Which of the 17 crystals of space group P6_3/mmc has a volume per atom of 35.6 Å³, within 0.9 Å³? We calculate the volume per atom of one candidate after another with PBEsol in the unnamed code. For each candidate, the mean atomic mass is known in advance, as the following table shows.

| candidate | mean atomic mass (u) |
|---|---|
| Ti3Al | 42.65 |
| Sc2Al | 38.96 |
| Ti2AlC | 33.68 |
| Te | 127.60 |
| BiTe | 168.29 |
| Zn2GaInO5 | 43.92 |
| GeSn2 | 103.35 |
| Sc3Al | 40.46 |
| In | 114.82 |
| TiAs | 61.39 |
| In2Sb | 117.13 |
| CuSiBi | 100.20 |
| Ti3GeC2 | 40.04 |
| Zr | 91.22 |
| Cu3Si | 54.68 |
| CuSn3 | 104.92 |
| Zr2BS | 56.33 |

Within crystals of space group P6_3/mmc, those with a higher mean atomic mass have in earlier results mostly shown a larger volume per atom, so the mean atomic mass serves as a guide when choosing among the candidates.

The first candidate is In, whose volume per atom comes out at 25.6 Å³. As this falls short, the next choice is BiTe, whose mean atomic mass of 168.29 u is higher, and its result is 40.2 Å³. The result is too high, so we pick Te, which has a lower mean atomic mass of 127.60 u. Its calculation gives 35.4 Å³. This is the crystal we were looking for, so the search ends here after three runs.